The aim is to find, among 9 crystals that contain oxygen, a crystal whose band gap is 3.46 eV to within 0.10 eV. The band gap was computed with PBE0 in PySCF, one candidate at a time. The crystal structures used here had been relaxed beforehand with PBEsol. We list below the mean atomic mass of all candidates, which is known beforehand.

```
candidate                  mean atomic mass (u)
PbTiO3 (cubic perovskite)                    61
HfSiO4 (F-43m)                               45
BaTiO3 (cubic perovskite)                    47
TiSiO4 (F-43m)                               23
Ba3PbO (Pm-3m)                              127
BaTiO3 (R3m)                                 47
SrTiO3 (cubic perovskite)                    37
HfSnO4 (Cmmm)                                60
GeO2 (rutile)                                35
```

The choice is guided by earlier results for crystals that contain oxygen: those with a higher mean atomic mass mostly have a smaller band gap. For the first candidate, HfSiO4, the calculation yields a band gap of 7.23 eV. This is above the target, so we turned to Ba3PbO, whose mean atomic mass of 127 u is higher. Its result is 0.00 eV. Since the result is too low, we moved to a lower mean atomic mass and calculated PbTiO3 (61 u), obtaining 3.43 eV. This crystal therefore meets the requirement, and no further candidates need to be calculated.